GaIn3As4 (P-43m): finding the strain along [111] under uniaxial stress that gives a chosen mean nearest-neighbour distance

At what strain along [111] under uniaxial stress does the mean nearest-neighbour distance of GaIn3As4 (P-43m) reach 2.5559 Å, within 0.0006 Å? Calculations with PBE+D3 in GPAW 26.7.0 answer this question. Only the settings -0.8, 0, +0.8 and +1.6 % can be computed.

A first calculation at 0 % gives 2.5616 Å.

The value so far is too high. It is known that stretching a crystal usually moves its atoms apart. The next setting is therefore -0.8 %, on the side this points to. It gives 2.5560 Å.

The result falls within the tolerance around the target. The search is complete after two runs.